We run SIESTA 5.4.2 with PBE on Mg3ZnO4 (P4/mmm) and change the pressure until the minimum direct gap lands on 3.37 eV, within 0.02 eV. Here the calculations cover 0, 2.5, 5 and 10 GPa and no other settings.

We start at 0 GPa and get 3.23 eV. Starting at an end of the range, we get a value that is too low. That leaves one direction to search in. 2.5 GPa comes next and gives 3.36 eV. That is within the tolerance, so we stop here after two runs.